## A crystal with a chosen elastic constant C13 among crystals of space group P4/mmm

Aim: find which of 13 crystals of space group P4/mmm has an elastic constant C13 of 47.1 GPa, within 4.0 GPa. The elastic constant C13 is calculated with PET-MAD-S 1.6 in UPET, one candidate at a time.

Table: mean nearest-neighbour distance for each candidate, from earlier calculations.

<table>
<tr><th>candidate</th><th>mean nearest-neighbour distance (Å)</th></tr>
<tr><td>Cs3Rb2Cl5</td><td>3.495</td></tr>
<tr><td>Ba2ZrHfO6</td><td>2.264</td></tr>
<tr><td>VZn6Mo</td><td>2.670</td></tr>
<tr><td>CsMg4AsN2</td><td>2.398</td></tr>
<tr><td>MgZn3Sb2S</td><td>2.641</td></tr>
<tr><td>Y2Sc5GaN8</td><td>2.219</td></tr>
<tr><td>GaAs</td><td>2.697</td></tr>
<tr><td>Hf3TaC4</td><td>2.273</td></tr>
<tr><td>W3MoO12</td><td>1.895</td></tr>
<tr><td>CaMg2Pb</td><td>3.228</td></tr>
<tr><td>Cs2AuSbCl6</td><td>2.815</td></tr>
<tr><td>Y2Sc5InN8</td><td>2.281</td></tr>
<tr><td>Y2Sc5AlN8</td><td>2.194</td></tr>
</table>

Earlier data on crystals of space group P4/mmm: mean nearest-neighbour distance and elastic constant C13 mostly move in opposite directions. So a larger mean nearest-neighbour distance points to a lower elastic constant C13. This guides the selection.

1. First candidate: Y2Sc5AlN8. Its elastic constant C13 comes out at 91.0 GPa.
2. Above the target. Next candidate: GaAs, with a larger mean nearest-neighbour distance of 2.697 Å. Result: 43.2 GPa.

This crystal is the one sought. The search ends.